Runs with TPSS in VASP are used to determine the strain along [111] under uniaxial stress at which SrSnO3 (cubic perovskite) has a transverse strain of −0.50 %, within 0.05 %. Calculations are available only at -2, -1, +1 and +2 %.

The search begins at +1 %, which gives −0.27 %. At this stage the result is too high. It is known that a crystal that is stretched in one direction usually shrinks across it, so the search moved to +2 %, which gave −0.53 %. The result is within the tolerance, and no further runs are needed.